Among 14 crystals of space group P4/mmm, the one with a Young's modulus of 184.42 GPa, within 9.00 GPa, was sought. The Young's modulus was calculated for one candidate at a time with MACE-MPA-0 in MACE 0.3.16.

Earlier calculations have provided the volume per atom for each candidate. These values are given below.

<table>
<tr><th>candidate</th><th>volume per atom (Å³)</th></tr>
<tr><td>CaTiAl2O6</td><td>9.793</td></tr>
<tr><td>MnCo2Ni2CuPt2</td><td>12.775</td></tr>
<tr><td>ZrHfMo2N4</td><td>11.220</td></tr>
<tr><td>BaSrCuTeO2</td><td>21.105</td></tr>
<tr><td>TiGa</td><td>15.708</td></tr>
<tr><td>Li6BiSb</td><td>18.288</td></tr>
<tr><td>WTeO6</td><td>14.207</td></tr>
<tr><td>Ni3IrSi8</td><td>13.989</td></tr>
<tr><td>CaRu2PbO6</td><td>12.531</td></tr>
<tr><td>ZrAl2PbO6</td><td>10.551</td></tr>
<tr><td>ZrHfSiB</td><td>16.856</td></tr>
<tr><td>Ba3ZnP2O</td><td>31.125</td></tr>
<tr><td>Cd2AgH3O</td><td>13.317</td></tr>
<tr><td>K2TaNbO6</td><td>13.218</td></tr>
</table>

Earlier results for crystals of space group P4/mmm show that those with a larger volume per atom mostly have a lower Young's modulus. This relation was used to guide the choice of candidates.

For WTeO6, the first candidate, the calculation gave 272.81 GPa.

The target having been exceeded, Li6BiSb was chosen for its larger volume per atom of 18.288 Å³. Its calculation gave 59.76 GPa.

A straight line through the last two results places the target at a volume per atom of about 15.900 Å³. Of the remaining candidates, TiGa comes nearest (15.708 Å³), and it gave 179.07 GPa.

The result matches the target of 184.42 GPa, and the search among the crystals was ended.